Mean nearest-neighbour distance of Al2Au (antifluorite) as a function of biaxial strain in the (110) plane

PET-OMat-S calculations in UPET 0.3.1 locate the biaxial strain in the (110) plane that gives Al2Au (antifluorite) a mean nearest-neighbour distance of 2.6141 Å, within 0.0005 Å. We can run calculations only at -0.8, 0, +0.8 and +1.6 %.

At 0 %, the first run yields 2.6199 Å.

The current result is too high, and stretching a crystal usually moves its atoms apart. The search therefore tries -0.8 % next and obtains 2.6143 Å.

The result lies within the tolerance, which ends the search after two runs.